**Tuning the volume per atom of La2Sc2SiSn (I4mm) by biaxial strain in the (001) plane**

At what biaxial strain in the (001) plane does the volume per atom of La2Sc2SiSn (I4mm) reach 26.475 Å³, within 0.030 Å³? To be settled by PBEsol calculations in VASP. The available settings are -0.5, 0, +0.5 and +1 %. No runs are possible between or beyond them.

Starting at 0 % gives 26.309 Å³. The result is too low, and stretching a crystal usually gives it more volume. Moved to +1 % accordingly, which gives 26.662 Å³. Drawing a straight line through the last two points puts the target near +0.47 %. The closest setting on offer is +0.5 %. Result: 26.487 Å³. Inside the tolerance, so search finished. Total: three runs.